# Screening of crystals that contain silicon for a target longitudinal speed of sound

The task is to identify which of 12 crystals that contain silicon has a longitudinal speed of sound of 11.483 km/s within 0.200 km/s. Candidates are calculated one after another with PET-MAD-S 1.6, using UPET 0.3.1. The candidates are listed below together with their mean nearest-neighbour distance, taken from earlier calculations.

```
candidate         mean nearest-neighbour distance (Å)
Si3N4 (I-43d)                                   1.744
YNi2Si2 (I4/mmm)                                2.436
Zr3Si3N8 (R-3m)                                 1.893
HfSi3Pb2N8 (C2)                                 1.810
Zn4SiGe3N8 (P1)                                 1.864
SrSi2 (Pnma)                                    2.682
Si7Pb (I-42m)                                   2.398
TiSiN2 (R-3m)                                   1.981
ZrVSi2 (Pmmm)                                   2.653
TiSiC2 (P6_3mc)                                 1.917
WMoSiGe3 (Cm)                                   2.639
YAgSi (P-62m)                                   2.787
```

In earlier results for crystals that contain silicon, the mean nearest-neighbour distance and the longitudinal speed of sound mostly change in opposite directions. This relation, limited to crystals that contain silicon, served as a guide in the search.

The first candidate is Si7Pb, for which a longitudinal speed of sound of 5.995 km/s is obtained. Since the value is too low, the search moves to a smaller mean nearest-neighbour distance. For Si3N4, with 1.744 Å, 11.553 km/s is obtained. This is within the tolerance of the target, 11.483 km/s, and this crystal is therefore identified as the one sought. The search ended after two runs.